Which of 11 crystals that contain oxygen has a minimum direct gap of 3.36 eV, within 0.07 eV? We calculate the minimum direct gap with HSE06 in the unnamed plane-wave code, one candidate at a time.

Here are the values of formation energy for the candidates, known from earlier calculations.

| candidate | structure | formation energy (eV/atom) |
|---|---|---|
| YBiSeO2 | Cmcm | -2.0793 |
| Ba3HfTi2O9 | P-3m1 | -3.3010 |
| Ba2TaAsO6 | Fm-3m | -2.4948 |
| LuNbO4 | I4_1/a | -3.2578 |
| ZrTiO4 | Pc | -3.3843 |
| GeSnO4 | I4_1md | -1.6396 |
| ZnMoO4 | P2/c | -1.7936 |
| WO3 | P4/nmm | -2.1155 |
| Zr2TiSiO8 | Cmm2 | -3.1586 |
| Bi2SeO6 | Ccce | -0.9479 |
| Ti3SnO8 | Immm | -2.7894 |

Earlier results for crystals that contain oxygen show that those with a higher formation energy mostly have a smaller minimum direct gap. We use this to guide the choice among the candidates. We begin with WO3, which gives 1.77 eV. Too low. The next candidate should have a lower formation energy, so we pick ZrTiO4, with -3.3843 eV/atom, and get 4.69 eV. Drawing a straight line through the last two results, we expect the target near a formation energy of -2.8064 eV/atom. The closest remaining candidate is Ti3SnO8, at -2.7894 eV/atom, which gives 3.44 eV. From a straight line through the previous two results, the target should sit at a formation energy near -2.7513 eV/atom. The best match left is Ba2TaAsO6, whose formation energy is -2.4948 eV/atom, and it gives 3.36 eV. So this crystal is the one we were searching for, and we can stop here.